## The minimum direct gap of crystals of space group Pm and the search for a target value

We search 9 crystals of space group Pm for a minimum direct gap of 3.282 eV, within 0.100 eV, and calculate the minimum direct gap for one candidate at a time with GLLB-SC in GPAW. The calculations use crystal structures that we relax beforehand with PBE. Each candidate comes with a known mean atomic mass, listed in the table below.

```
candidate    mean atomic mass (u)
Al7BN8                       19.5
GeSn5N8                      55.6
GeSn2N4                      52.3
SiGe5N8                      35.9
HfSiGeN4                     47.9
Si2Ge3SnN8                   36.1
TaNb2VO10                    41.3
Si3Ge3N8                     29.6
Si3GeSnPbN8                  42.5
```

Earlier results show a trend for crystals of space group Pm. When their mean atomic mass is higher, their minimum direct gap is mostly smaller, so I let this guide the choice. Our first calculation treats Si3GeSnPbN8 and gives a minimum direct gap of 2.345 eV. This is below the target, so we pick a crystal with a lower mean atomic mass next: SiGe5N8, with a mean atomic mass of 35.9 u. It gives 3.829 eV. From a linear estimate based on the last two results, we expect the target near a mean atomic mass of 38.3 u. The nearest remaining candidate is Si2Ge3SnN8, at 36.1 u, which yields 3.607 eV. Since the last value is too high, the next candidate is TaNb2VO10, with a higher mean atomic mass of 41.3 u. We obtain 3.280 eV. That is close enough to 3.282 eV, and the search ends with this crystal.